The question is at which volume per atom the pressure of Bi (diamond) reaches 18 GPa, within 2 GPa. I answered it with LDA calculations in VASP. Calculations can only be done at 29.056, 33.512, 37.997, 39.519, 43.111, 46.703 and 48.5 Å³.

At 46.703 Å³, the first calculation gives -1 GPa. So far the value is too low. The next setting follows from the fact that a smaller volume means a higher pressure, which points to 43.111 Å³. Its result is 2 GPa. Linearly, the last two runs point to about 24.0 Å³. The nearest setting is 29.056 Å³, and the calculation there gives 39 GPa. Drawing a straight line through the last two results gives roughly 37.0 Å³. The next run is at 37.997 Å³, the nearest available setting, and gives 8 GPa. A straight line through the last two runs reaches the target at about 35.1 Å³. The nearest available setting is 33.512 Å³, which gives 19 GPa. The value is acceptably close to 18 GPa, so no further runs are needed.